### Setting the minimum direct gap of BePdF6 (R-3) by adjusting the biaxial strain in the (0001) plane

At what biaxial strain in the (0001) plane does BePdF6 (R-3) reach a minimum direct gap of 1.889 eV, to within 0.007 eV? Calculations with r2SCAN in Quantum ESPRESSO 7.5 answer this. Structures were not relaxed in these runs but taken from a prior relaxation with PBE. Any answer must be taken from the settings that can actually be run, which are -3.6, -2.4, -1.2 and 0 %.

The search begins with a run at −2.4 %, giving 1.909 eV. The value is too high, but one run alone does not tell us which way to move. A second run at 0 % gives 1.839 eV. From a straight line through the last two runs, the target should lie near −1.7 %. A run at −1.2 %, the nearest setting on offer, gives 1.874 eV. The search ends without a match. −2.4 % and −1.2 % are adjacent settings whose results bracket 1.889 eV, yet both fall outside the tolerance. −1.2 % comes closest, giving 1.874 eV. Interpolating linearly between them puts the target at roughly −1.7 %.